### Screening crystals of four elements by band gap

Which of 15 crystals of four elements reaches a band gap of 2.504 eV, within 0.200 eV? We answer this with AM05 in Quantum ESPRESSO, calculating one candidate at a time. The crystal structures come from an earlier relaxation with HSE06. We already know the mean atomic mass of every candidate, as the following table shows.

| candidate | mean atomic mass (u) |
|---|---|
| SrAu2SiS4 (I222) | 80 |
| LaYSi2O7 (C2/c) | 36 |
| RuPb2BiO6 (Fm-3m) | 82 |
| ZnCdSn2O6 (R3) | 51 |
| Ca2HfTiO6 (P4/mmm) | 40 |
| MgTaVO6 (Cm) | 39 |
| SrCaGe2O6 (P4/mmm) | 37 |
| Sc2GeSnO7 (Cm) | 36 |
| MgNbVO6 (Cm) | 29 |
| Sr2HfTiO6 (P4/mmm) | 50 |
| Au2SiPbS4 (I222) | 95 |
| AlCdAgTe3 (Cm) | 105 |
| Ba2RuBiO6 (Fm-3m) | 68 |
| LaYSi2O7 (C2) | 36 |
| AlGa4P4N (R3m) | 44 |

The search draws on a trend from earlier results: crystals of four elements with a higher mean atomic mass mostly have a smaller band gap.

First, we calculate Sr2HfTiO6 and obtain 1.886 eV. To raise the value, the next candidate is Ca2HfTiO6, with a lower mean atomic mass of 40 u. It gives 1.753 eV. The result for Ca2HfTiO6 moves away from the target, against the rule of thumb, so the mean atomic mass is not all that counts. Since the value is too low, we move to a lower mean atomic mass and calculate MgNbVO6 (29 u), which yields 2.699 eV. With this result inside the tolerance, the search is complete.